Our question concerns Sc2O3 (R-3c): what share of Sc replaced by Al brings its shear modulus to 105.6 GPa, give or take 1.0 GPa? To find out, we run rigid-ion Morse calculations in LAMMPS 22 Jul 2025. Only 0, 25, 50, 75 and 100 % are available as settings for the runs, and any answer must be chosen from among them.

A first run at 75 % gives a value of 111.8 GPa. That is above the target, but one point is not enough to know in which direction to move. A second run at 100 % gives 134.8 GPa. Since the last step made things worse, we turn around and go to 50 %, obtaining 106.2 GPa. This meets the target of 105.6 GPa within the tolerance, and the search is complete.